The volume per atom of VCrS4 (P-6m2) depends on the biaxial strain in the (0001) plane. Which biaxial strain in the (0001) plane gives 15.74 Å³, within 0.04 Å³? PBE+D3(BJ) calculations in GPAW are used to find out. Runs are available only at -1.5, -0.75, 0, +0.75 and +1.5 %.

First run: 0 %, giving 15.94 Å³. Current value: too high. It is known that stretching a crystal usually gives it more volume. That points to −1.5 %, which gives 15.56 Å³. By a straight line through the last two results, the target lies near −0.79 %. So the next run is at −0.75 %. It gives 15.74 Å³. That is close enough to 15.74 Å³. Search done after three runs.